Choice of thickness of a film with (010) faces for a target mean nearest-neighbour distance of BaSrZn2S2O2 (Amm2)

Target: a mean nearest-neighbour distance of 2.125 Å for BaSrZn2S2O2 (Amm2), within 0.004 Å. The thickness of a film with (010) faces is varied, and each run is calculated with r2SCAN in the unnamed plane-wave code. The available settings are limited to 3.9, 5.8, 7.7 and 9.6 Å.

A first run at 5.8 Å gives 2.193 Å. Since the value is too high and one point gives no direction, 7.7 Å is tried next, giving 2.198 Å. That step led away from the target. Reversing to 3.9 Å gives 2.126 Å. With the target of 2.125 Å met within tolerance, no further run is needed. The search took three runs.